## A search through crystals of space group C2 for a given band gap

The task is to find a crystal among 14 crystals of space group C2 whose band gap is 6.67 eV. A deviation of 0.20 eV is allowed. We calculate one candidate after another with mBJ in VASP 6.6.1. The crystal structures were relaxed beforehand with PBEsol. The following table gives the known mean atomic mass of every candidate.

| candidate | mean atomic mass (u) |
|---|---|
| ZrSi3O8 | 25 |
| MgZnAs2O7 | 32 |
| GeSnO4 | 43 |
| Si2CO6 | 18 |
| SiGe2SnO8 | 35 |
| Al3InHg2Se8 | 88 |
| Ga3In4As7 | 85 |
| Si2Ge3SnN8 | 36 |
| SiGe3O8 | 31 |
| SiGe4Sn | 73 |
| ZnSi2GeO7 | 28 |
| Si6Ge7Sn | 57 |
| Mg3Zn2HgO6 | 42 |
| AlInCu2W4O16 | 53 |

Earlier data on crystals of space group C2 help here. In these, the band gap is mostly smaller where the mean atomic mass is higher. This tells us which candidate to try.

We begin with AlInCu2W4O16, which gives 0.73 eV. This is too low. So we pick a crystal with a lower mean atomic mass: Si2CO6, with 18 u. It gives 8.61 eV. By a straight line through the last two results, we need a mean atomic mass of about 27 u. ZnSi2GeO7 has 28 u, the nearest value left. Its result is 5.34 eV. A straight line through the last two results puts the target at a mean atomic mass of about 24 u. Of the remaining candidates, ZrSi3O8 comes nearest, with 25 u. It gives 6.78 eV. The result is close enough to the target. This crystal is the answer.